Finding the pressure that gives SiO2 (P3_121) a chosen lattice parameter a

We want the lattice parameter a of SiO2 (P3_121) to come to 4.645 Å, give or take 0.020 Å, by changing the pressure. Each run is a calculation with PBEsol+D3(BJ) in SIESTA. Only the following settings are available for runs: 0, 3, 6, 9 and 12 GPa.

A first calculation at 0 GPa yields 4.769 Å.

At this stage the value is too high. Physics helps with the next step: pressure usually shortens the lattice parameters. We therefore choose 3 GPa, which gives 4.654 Å. Since this is within the tolerance, the search is finished after two runs.